Here the question is which crystal among 12 films with (11-20) faces reaches an electron affinity of 3.688 eV, within 0.100 eV. We calculate the electron affinity candidate by candidate with LDA in GPAW. Before these calculations, all structures were relaxed with a different method, PBEsol. From earlier calculations we know the band gap of each candidate, and these values are collected in the table that follows.

| candidate | crystal structure | film | band gap (eV) |
|---|---|---|---|
| Si3SnC4(11-20) | P3m1 | 6.4 Å | 0.7 |
| CsKPtC2(11-20) | – | 10 Å, Cs at the surface | 0.9 |
| In2PN(11-20) | R3m | 7.6 Å | 0.6 |
| Cd2PI(11-20) | R3m | 8.7 Å | 1.3 |
| Na4H2BrCl(11-20) | – | 7 Å, Br at the surface | 3.2 |
| AlGaSbP(11-20) | R3m | 4.2 Å | 1.7 |
| GaAlAs2(11-20) | – | 8 Å, As at the surface | 1.0 |
| ZnCdTe2(11-20) | R3m | 4.4 Å | 2.3 |
| Si3Ge(11-20) | R3m | 11.6 Å, H-capped | 0.8 |
| CaLiGaAs2(11-20) | P3m1 | 8.3 Å | 0.5 |
| Al2GaAs3(11-20) | P3m1 | 6.0 Å | 0.2 |
| GeS(11-20) | R3m | 9.4 Å | 0.7 |

Among films with (11-20) faces, earlier results show that the electron affinity is mostly smaller when the band gap is larger, which gives us a sensible order in which to test the candidates. The first candidate is In2PN(11-20), and the calculation gives 4.699 eV. Since we are above the target, the next candidate should have a larger band gap. We choose AlGaSbP(11-20), whose band gap is 1.7 eV, and get 3.775 eV. This is the crystal we wanted, found after two runs.